# Identification of a crystal with a target density among crystals that contain tin

Calculations with rSCAN in VASP 6.6.1 are used to search 9 crystals that contain tin for one with a density of 5.83 g/cm³, within 0.30 g/cm³. Only one candidate is calculated at a time.

The search is guided by the mean atomic mass, which is known for each candidate and given in the table below.

```
candidate      structure  mean atomic mass (u)
V3GeSnC3            Pmm2                 47.52
Ru4Si3Sn              R3                 75.91
Ge5Sn4Pb             R3m                104.52
Cu4Au3PdSn4         Amm2                118.86
GeSn         zinc blende                 95.67
Hf2SnO6               C2                 63.52
Si3Sn               Fmm2                 50.74
Sr2HfSnO6           I4/m                 56.84
NiAu2Sn          Heusler                142.84
```

Earlier results for crystals that contain tin show a tendency for a higher mean atomic mass to go with a higher density, and this tendency guides the search.

The first candidate is GeSn, and its density is found to be 5.50 g/cm³.

The value lies below the target. A candidate with a higher mean atomic mass is therefore needed, and Ge5Sn4Pb, with 104.52 u, is calculated, giving 5.85 g/cm³.

This crystal is therefore the one sought, and the search is ended.